This section determines, by PBE calculations in VASP 6.6.1, the biaxial strain in the (100) plane that brings the density of CaTa2O6 (P4_2/mnm) to 7.06 g/cm³ with a tolerance of 0.01 g/cm³. The set of permitted settings is limited to 0, +0.8, +1.6 and +2.4 %, and any run must use one of these.

The first run, at 0 %, gives 7.11 g/cm³.

The value so far is too high. Since stretching a crystal usually lowers its density, the next setting lies on the side this indicates, and +1.6 % gives 7.01 g/cm³.

On a linear estimate from the two most recent runs, the target lies near +0.80 %. A run at +0.8 %, the nearest available setting, gives 7.06 g/cm³.

This is within tolerance of the target, so the search ends here.